Task: among 15 crystals of three elements, find one whose volume per atom is 14.191 Å³, within 0.500 Å³. Candidates are computed one after another. We use PBEsol in GPAW. The following table shows the mean atomic mass for each candidate. These values are known in advance.

| candidate | mean atomic mass (u) |
|---|---|
| Mg2GeO4 (I-42d) | 26.5 |
| Pt3Se4S2 (C2/m) | 107.2 |
| Ag3AsO4 (P-43n) | 57.8 |
| AlIn3Au2 (Cmmm) | 127.6 |
| Zn2AsI (P-6m2) | 83.1 |
| CrFeTe2 (P-3m1) | 90.8 |
| Li2SnCl6 (Fm-3m) | 38.4 |
| Pb8TeSe7 (C2/m) | 146.1 |
| ZrTaC (R3m) | 94.7 |
| SiGe6Sn (Pm) | 72.8 |
| VPtTe4 (P2/m) | 126.1 |
| ZnSnB4 (Pmmm) | 37.9 |
| CoNi2Si6 (Immm) | 38.3 |
| TiTaNb2 (P4mm) | 103.7 |
| AgSbSe2 (R-3m) | 96.9 |

For crystals of three elements, mean atomic masses and volumes per atom mostly rise together in earlier results. So a higher mean atomic mass points to a larger volume per atom. The choice follows this rule.

We start with ZnSnB4. The result is 10.418 Å³.

The value is too low. We choose Ag3AsO4, whose mean atomic mass is higher, at 57.8 u. It returns 14.201 Å³.

This crystal meets the target of 14.191 Å³. The search stops here.